Goal: find among 14 crystals that contain cadmium one with a bulk modulus of 74.62 GPa within 1.00 GPa. Candidates are calculated one after another using Stillinger-Weber in LAMMPS. Table of mean nearest-neighbour distances, one per candidate, from earlier calculations:

```
candidate      structure  mean nearest-neighbour distance (Å)
ZnCd6HgSe8            P1                               2.5709
Zn6Cd2Te2SeS5       Cmm2                               2.4415
Cd6TeSe4S             Cm                               2.6034
Cd4TeSeS2           P3m1                               2.5745
Zn2CdHgS4             P1                               2.3909
Zn3Cd2TeSe4         Imm2                               2.5318
Zn2Cd2Te2SeS          Pm                               2.5412
Cd5Te2Se2S          Imm2                               2.6442
ZnCd2Se2S          I-4m2                               2.5035
CdHg2Te2Se          P3m1                               2.7149
ZnCd3Se4              Cm                               2.5392
Zn8Cd2TeSeS8          Pm                               2.3838
Cd4TeS3               Cm                               2.5597
Cd3Te2Se           I-4m2                               2.7235
```

Known trend for crystals that contain cadmium: as mean nearest-neighbour distance rises, bulk modulus mostly falls. The choice of candidates follows this. The search starts with ZnCd3Se4, which gives 57.42 GPa. The result is below the target. Zn2CdHgS4 has a smaller mean nearest-neighbour distance (2.3909 Å) and is tried next. It gives 75.20 GPa. This crystal fits. The search is complete after two runs.